This section determines, by r2SCAN calculations in the unnamed plane-wave code, the share of Ga replaced by In for which the mean nearest-neighbour distance of GaSn (I-4m2) is 2.95 Å, within 0.01 Å. The admissible settings for a run are limited to 0, 33.3, 66.7 and 100 %.

The search begins at 0 %, where the result is 2.84 Å. The value from the first run was too low, and that run already used an extreme setting. So the search can only go one way. 66.7 % comes next and gives 2.95 Å. This result lies within the tolerance, and the search ended.